The task is to find the biaxial strain in the (001) plane at which GeSnO4 (P2_1/c) has a density of 6.580 g/cm³, to within 0.010 g/cm³. I use PET-MAD-S 1.6 in UPET 0.3.1 for the runs. Calculations can be run at -0.8, 0, +0.8 and +1.6 %, but not at values in between or beyond these.

At 0 %, the first calculation yields 6.645 g/cm³.

The value so far is too high. Since stretching a crystal usually lowers its density, I moved to +1.6 %, which gave 6.509 g/cm³.

A linear estimate from the last two runs puts the target near +0.76 %, so I run at +0.8 %, the closest setting available. It gives 6.577 g/cm³.

That is within the tolerance, so the search stops here.

Below is the full list of runs described above, from first to last.

```
strain (%)  density (g/cm³)
0                     6.645
1.6                   6.509
0.8                   6.577
```